## Finding the biaxial strain in the (001) plane that gives TiTa7C8 (Pmmm) a chosen mean nearest-neighbour distance

Our task is to find the biaxial strain in the (001) plane for which the mean nearest-neighbour distance of TiTa7C8 (Pmmm) comes to 2.2329 Å, allowing a deviation of 0.0010 Å. The calculations are done with PET-OMat-S in UPET. The calculations can only be run at the following settings: -0.8, 0, +0.8 and +1.6 %.

A first run at 0 % returns 2.2227 Å. The result so far is too low. Since stretching a crystal usually moves its atoms apart, the next setting should lie on the side that corrects this, so we ran +0.8 %, which gave 2.2291 Å. A straight line through the last two runs reaches the target at about +1.28 %. The nearest available setting is +1.6 %, which gives 2.2323 Å. That is close enough to the target of 2.2329 Å, and no further runs were needed. In total the search took three runs.